**Tuning the band gap of GaIn3Se3S (P3m1) by strain along [11-20] under uniaxial stress**

Which strain along [11-20] under uniaxial stress brings the band gap of GaIn3Se3S (P3m1) to 0.302 eV, within 0.008 eV? PBE+D3(BJ) calculations in VASP are made at several settings to find out. The available settings are limited to 0, +0.8, +1.6 and +2.4 %.

The run at 0 % comes first and gives 0.409 eV.

With the extreme setting, the first result was too high. The search therefore continued on the one remaining side with +0.8 %, which gave 0.353 eV.

A linear estimate points to roughly +1.53 %, so the next run is at the nearest setting, +1.6 %. It gives 0.306 eV.

The target of 0.302 eV is met within the tolerance, and the search is complete.